# A crystal with the wanted volume per atom among crystals of space group Imm2 that contain sulfur

To find which of 14 crystals of space group Imm2 that contain sulfur reaches a volume per atom of 26.45 Å³ (within 0.50 Å³), I calculated candidates one after the other using r2SCAN in VASP. Each candidate's mean atomic mass was known in advance:

| candidate | mean atomic mass (u) |
|---|---|
| Cd5Te2Se2S | 100.7 |
| Na2Bi2S3O | 72.0 |
| Cd3SeS2 | 80.1 |
| Mg5SeS4 | 32.9 |
| Zn2BeS3 | 39.3 |
| Ga2SeS2 | 56.5 |
| WMoS3O | 65.3 |
| Hg5Te2Se2S | 144.8 |
| In2GeTe2S2 | 88.8 |
| In4Cu4SeS7 | 63.6 |
| GaBiTeS2 | 94.1 |
| Zn2Hg2PbS5 | 89.9 |
| Mg7SeS6 | 31.5 |
| Zn5Te2Se2S | 77.2 |

Among crystals of space group Imm2 that contain sulfur, a higher mean atomic mass has mostly gone with a larger volume per atom in earlier results. That steered which candidate I picked next. Hg5Te2Se2S came first and gave 31.22 Å³. Too high, so I picked Cd5Te2Se2S, whose mean atomic mass of 100.7 u is lower. Its result was 30.57 Å³. The value was above the target. Going to a lower mean atomic mass meant Zn5Te2Se2S, at 77.2 u, which gave 24.28 Å³. Going by a straight line through the last two results, a mean atomic mass of about 85.3 u should hit the target. That made In2GeTe2S2, with 88.8 u, the next choice, and it gave 26.22 Å³. Since this is within the tolerance, this crystal is the answer, found after four runs.